### Finding the biaxial strain in the (001) plane at which HfO2 (P4_2/nmc) reaches a target volume per atom

Find the biaxial strain in the (001) plane at which HfO2 (P4_2/nmc) has a volume per atom of 10.99 Å³, within 0.03 Å³. The runs use SevenNet-l3i5 in SevenNet 0.13.0. The search is restricted to -1.6, -0.8, 0, +0.8 and +1.6 %, since no other settings can be run.

At 0 %, the first run gives 11.25 Å³. With the value too high and given that stretching a crystal usually gives it more volume, the search moves to −0.8 %. Result: 11.11 Å³. A linear estimate gives about −1.49 %. The nearest setting that can be run is −1.6 %. It gives 10.97 Å³. This lies within the tolerance, so the search ends after three runs.